Which share of Ba replaced by Pb gives BaSe (rock salt) the wanted density

This section looks for the share of Ba replaced by Pb at which the density of BaSe (rock salt) is 5.76 g/cm³, within 0.20 g/cm³. All runs use PBEsol in Quantum ESPRESSO. Calculations can be carried out only at the following settings: 0, 25, 50, 75 and 100 %.

A first run at 0 % yields 5.09 g/cm³. With the first run at the end of the available range and its result too low, all remaining candidates lie on one side. 50 % is tried next and gives 6.53 g/cm³.

The last two runs, joined by a straight line, put the target near 23 %. 25 % is the closest available setting and gives 5.77 g/cm³. Here the result falls within the tolerance, which concludes the search.